This experiment determines, with PET-MAD-S 1.6 in UPET, the biaxial strain in the (001) plane at which Cu3AsS4 (Pmn2_1) has a strain normal to the plane within 0.090 % of -0.485 %. Only the settings -1.6, -0.8, +0.8 and +1.6 % are available for the calculations.

At +1.6 % the first result is -0.890 %.

The current result is too low. It is known that a crystal that is stretched in a plane usually gets thinner across it, so the search moves to -0.8 %, where the value is 0.427 %.

On a linear estimate the target lies at about +0.86 %. Of the settings available, +0.8 % is nearest. It gives -0.455 %.

This is within the tolerance, and the search ends.